## Searching among crystals of two elements for a given longitudinal speed of sound

The goal is a crystal with a longitudinal speed of sound of 5.7 km/s, within 0.2 km/s, from among 10 crystals of two elements. Each candidate is computed separately using PET-OMAD-S in UPET 0.3.1. Known values of mean atomic mass for the candidates are listed below.

| candidate | mean atomic mass (u) |
|---|---|
| Si7Ge5 (P3m1) | 47 |
| V2C (CdI2 type) | 38 |
| Li3Ga2 (R-3m) | 32 |
| Be5Pd (F-43m) | 25 |
| LuGa3 (Cu3Au type) | 96 |
| MoO3 (Cmcm) | 36 |
| SiS2 (I-42d) | 31 |
| Ag3Pb (Cu3Au type) | 133 |
| HgTe (zinc blende) | 164 |
| ZrHg3 (Cu3Au type) | 173 |

Previous results for crystals of two elements relate the two properties. Those with a higher mean atomic mass mostly have a lower longitudinal speed of sound, and this directs the choice.

The calculation for Si7Ge5, the first candidate, yields 6.2 km/s. A value above the target calls for a higher mean atomic mass. The choice is Ag3Pb, whose mean atomic mass is 133 u, and its result is 3.0 km/s. The result falls short of the target. The next candidate should have a lower mean atomic mass, and LuGa3, at 96 u, is chosen. It yields 3.6 km/s. No crystal was found. The mean atomic mass sought lies between 47 u and 96 u, according to the results obtained and the rule that directed the search. There is no untried candidate within these bounds. Of the crystals computed in three runs, Si7Ge5 came closest, with 6.2 km/s.